**Biaxial strain in the (001) plane and the band gap of SnO2 (rutile)**

The target is a band gap of 0.36 eV for SnO2 (rutile), within 0.01 eV. To find the biaxial strain in the (001) plane that gives it, runs with LDA (VWN) in FLEUR MaX-R8.1 were made. Before these calculations, all structures had been relaxed with PBE. At present, runs can be set up at -1, 0, +1 and +2 % only.

The search begins at 0 %, which gives 0.50 eV. One run leaves the direction open, and the value is too high. The second run, at +1 %, gives 0.42 eV. From a linear estimate through the last two runs, the target lies at about +1.7 %. The closest setting, +2 %, gives 0.36 eV. Since the result falls within the tolerance of the target, the search ends.